Choice of the biaxial strain in the (010) plane for a prescribed effective hole mass of Ta2O5 (Cmmm)

For Ta2O5 (Cmmm), the biaxial strain in the (010) plane required for an effective hole mass of 2.010 mₑ within 0.009 mₑ is located by successive PBEsol runs in SIESTA. Calculations are available only at the following settings: -1.2, 0, +1.2 and +2.4 %.

The first run, at +1.2 %, gives 2.116 mₑ. Since the value is too high and its dependence on the setting is unknown, a second point at 0 % is calculated: 2.071 mₑ. From a straight line through the last two runs, the target lies at about -1.6 %. The run at -1.2 %, the closest available setting, gives 2.005 mₑ. As this is within tolerance of the target value, no further runs are needed.